### Search among crystals that contain gallium for a given Young's modulus

A crystal with a Young's modulus of 87.78 GPa (tolerance 7.00 GPa) is sought among 14 crystals that contain gallium. Each candidate is calculated in turn, using PBE in VASP 6.6.1. Values of volume per atom for the candidates are known from earlier calculations and are given in the following table.

| candidate | structure | volume per atom (Å³) |
|---|---|---|
| CaGa2P2 | P6_3/mmc | 21.437 |
| AlGa3Sb2P2 | Amm2 | 25.155 |
| AlGaIn2N4 | Pm | 13.574 |
| YGa2N3 | P-3m1 | 11.438 |
| Al2Ga2AsP3 | Pmm2 | 21.517 |
| Ga4SbP3 | P-43m | 22.939 |
| Li3Al2GaO6 | P31m | 10.584 |
| GaAlSb2 | Pmc2_1 | 30.102 |
| Al3GaH12 | R-3m | 11.906 |
| NbGaO4 | Cmmm | 11.272 |
| Ga3InN4 | P3m1 | 12.809 |
| GaSb | zinc blende | 30.046 |
| Sc2AlGaN4 | P-1 | 10.432 |
| AlGa3SbP3 | Amm2 | 23.073 |

For crystals that contain gallium, a larger volume per atom has mostly been found together with a lower Young's modulus in earlier results. The next candidate was selected on this basis.

The first candidate is Al2Ga2AsP3. Its Young's modulus comes out as 116.18 GPa. Since the result is too high, AlGa3Sb2P2 follows, its volume per atom being larger at 25.155 Å³. It gives 91.36 GPa. This crystal is the one sought, and the search ends here.